Searching among crystals of space group Imm2 for a chosen volume per atom

Out of 8 crystals of space group Imm2, one is sought whose volume per atom equals 25.822 Å³ within 0.500 Å³. The volume per atom is computed candidate by candidate with SevenNet-l3i5 in SevenNet 0.13.0.

The candidates and their known mean atomic masses are listed below.

\begin{tabular}{lr}
\hline
candidate & mean atomic mass (u) \\
\hline
Ga4InN5 & 46.37 \\
Al2GaBi3 & 125.10 \\
BaTi2PbO6 & 53.63 \\
HfGa2Cu2SnO8 & 49.41 \\
Ta4Si7Ge & 82.75 \\
CoCu3Ag & 71.49 \\
TiTaWC3 & 74.78 \\
Al3As2P & 43.63 \\
\hline
\end{tabular}

The choice among candidates rests on a trend seen earlier for crystals of space group Imm2. There, a larger volume per atom mostly accompanies a higher mean atomic mass.

The first candidate is TiTaWC3. Its volume per atom comes out as 10.689 Å³. Since the result is too low, a candidate with a higher mean atomic mass is chosen. Al2GaBi3 has a mean atomic mass of 125.10 u and gives 33.754 Å³. Since the result is too high, a candidate with a lower mean atomic mass is chosen. Ta4Si7Ge has a mean atomic mass of 82.75 u and gives 14.700 Å³. The search ends without a match. The results so far and the rule that guided the search put the mean atomic mass of the wanted crystal between 82.75 u and 125.10 u. None of the untried candidates falls in that range. The closest result was that of Al2GaBi3, at 33.754 Å³.